The pressure at which CaMg3H8 (Immm) attains a prescribed lattice parameter a

For CaMg3H8 (Immm), the pressure is to be found at which the lattice parameter a equals 6.2680 Å within 0.0060 Å. To this end, a series of calculations is performed in VASP with PBEsol. Runs were possible at 0, 1.5, 3, 4.5 and 6 GPa only, and the discussion below is confined to these settings.

Beginning at 0 GPa, the first run returns 6.3544 Å. At 1.5 GPa, the calculation gives 6.3201 Å. This setting was selected because the preceding value was too high and because pressure usually shortens the lattice parameters.

Since the direction was correct but the step too small, the search proceeds further, to 3 GPa, where the value is 6.2902 Å. Linear estimation from the two latest runs suggests a setting of about 4.1 GPa. The nearest available choice, 4.5 GPa, is calculated next and yields 6.2641 Å. The deviation from the target is within the tolerance. The search is accordingly complete after four runs.